Here it is shown how one of 14 crystals of space group P-6m2 can be found with a density within 0.20 g/cm³ of 7.96 g/cm³. Each calculation is made with SevenNet-l3i5 in SevenNet and covers a single candidate. Before the search is started, the mean atomic mass is known for every candidate, as shown below.

```
candidate,mean atomic mass (u)
AlNi4Si,48.31
Y4As2S3,66.85
ScZr4AlN2,58.11
AlCo4Ge,55.89
MnMoN2,44.73
SrLi4CS,22.78
Al2CuHgO4,47.76
Al2Co3Ru3,66.75
Sc2AlP3,34.97
CrW2N3,76.95
Ca3TiP2C,34.58
Ni2TeS,69.26
Sc2ZnPbO6,45.85
Ni4SiSn,63.59
```

Earlier results for crystals of space group P-6m2 show that those with a higher mean atomic mass mostly have a higher density. This is used to guide the choice of the next candidate. A value of 2.12 g/cm³ is obtained for SrLi4CS, the first candidate. The result lies below the target. For this reason AlCo4Ge is taken next, as its mean atomic mass is higher (55.89 u). A value of 8.02 g/cm³ is obtained. The crystal that was sought has thus been found.